The aim was to find, among 8 crystals of space group R-3m, a crystal whose Fermi velocity is 4.54 ×10⁵ m/s to within 0.10 ×10⁵ m/s. Each candidate was calculated separately using optPBE-vdW in VASP. For each candidate, the volume per atom from earlier calculations is as follows.

| candidate | volume per atom (Å³) |
|---|---|
| CuAuO2 | 14.884 |
| TiMoN2 | 9.957 |
| TiAlN2 | 9.126 |
| SiSn | 28.174 |
| TiVN2 | 9.228 |
| CdSiN2 | 16.112 |
| CdGeN2 | 17.045 |
| TiNbN2 | 10.291 |

Among crystals of space group R-3m, a larger volume per atom has generally gone together with a lower Fermi velocity in earlier results. The selection here is guided accordingly.

For the first candidate, CuAuO2, the Fermi velocity comes out as 3.13 ×10⁵ m/s. Since the result is below the target, I chose a crystal with a smaller volume per atom, namely TiAlN2 (9.126 Å³), which gave 4.61 ×10⁵ m/s. This crystal is therefore the one that was sought.